**Search over biaxial strain in the (001) plane for a target mean nearest-neighbour distance of Cu2ZnSnS4 (I-4)**

At which biaxial strain in the (001) plane does Cu2ZnSnS4 (I-4) reach a mean nearest-neighbour distance of 2.303 Å, within 0.001 Å? This is determined by calculations with PBEsol in GPAW. Calculations are available only at -1, 0, +1 and +2 %.

At +1 %, the first calculation yields 2.312 Å. Value so far: too high. Physically, stretching a crystal usually moves its atoms apart. The search therefore moves to 0 %, with the result 2.306 Å. The last step moved in the right direction but not far enough. The next run, at −1 %, gives 2.301 Å. Between −1 % and 0 %, which are neighbours in the set of settings, the result crosses 2.303 Å without coming within the tolerance. Closest: −1 %, 2.301 Å. Estimated position of 2.303 Å by linear interpolation: about −0.6 %.